To find which of 12 crystals that contain vanadium has a density of states near the Fermi level of 0.63 states/eV per atom within 0.03 states/eV per atom, I calculated the density of states near the Fermi level for one candidate at a time with PBEsol in Quantum ESPRESSO. From earlier calculations we already know the mean nearest-neighbour distance of each candidate:

```
candidate,mean nearest-neighbour distance (Å)
V2W (I4/mmm),2.6080
VSnO4 (Cmmm),1.9413
BaVSb2 (I4/mmm),2.9676
V2TeSe (P-6m2),2.6065
V2CdSnO6 (R3),1.9405
TiVSi4 (Amm2),2.4666
VPbSe3 (cubic perovskite),2.6256
Sr2VAlO6 (P4/mmm),2.0184
Ti4VCN4 (Immm),2.0880
MgSc2V2Cd (Cmmm),2.7411
HfVSe4 (Cmmm),2.4969
ZrV2 (cubic Laves),2.7125
```

Among crystals that contain vanadium, a larger mean nearest-neighbour distance has mostly gone together with a higher density of states near the Fermi level in earlier results, and we can use that to pick candidates.

First up is V2W, with a density of states near the Fermi level of 1.14 states/eV per atom.

To bring the value down, the next candidate needs a smaller mean nearest-neighbour distance. That is Ti4VCN4, with 2.0880 Å, which gives 0.45 states/eV per atom.

We are below the target, so I chose TiVSi4, which has a larger mean nearest-neighbour distance (2.4666 Å). The calculation gives 0.51 states/eV per atom.

That is too low, so the next candidate should have a larger mean nearest-neighbour distance: V2TeSe, with 2.6065 Å. It gives 0.73 states/eV per atom.

Drawing a straight line through the last two points, the target sits near a mean nearest-neighbour distance of 2.5429 Å. The closest remaining crystal is HfVSe4, at 2.4969 Å, which gives 0.65 states/eV per atom.

So this crystal is the one, found after five runs.